# Adjusting biaxial strain in the (111) plane to reach a target minimum direct gap for CdS (zinc blende)

DD-PBE0 calculations in VASP are used to find the biaxial strain in the (111) plane at which CdS (zinc blende) has a minimum direct gap of 2.02 eV, to within 0.01 eV. Structures were relaxed beforehand with r2SCAN. The available settings are 0, +1, +2 and +3 %, and no runs can be made at other values.

Starting at 0 %, the result is 2.10 eV. The first run used a setting at one end of the available range, and its value came out too high. Only settings on one side remain, so the next run uses +1 %. It gives 2.02 eV. That is near enough to 2.02 eV, so the search ends after two runs.